## Finding the share of Sn replaced by Si that gives SnO2 (Pbcn) the wanted lattice parameter c

At what share of Sn replaced by Si does the lattice parameter c of SnO2 (Pbcn) come to 5.1242 Å (within 0.0400 Å)? To find out, we ran SevenNet-0+D3(BJ) calculations in SevenNet. The available settings are 0, 25, 75 and 100 %, and no others can be run.

The first result, at 0 %, is 5.2820 Å. The first run already used the setting at one end of the range, and the result came out too high. That leaves only the settings on one side, so the next run uses 75 %, which gives 4.7159 Å.

From a straight line through the last two points, the target should be at roughly 21 %. At 25 %, the nearest setting, we get 5.0989 Å. That lands within the tolerance, so we are done after three runs.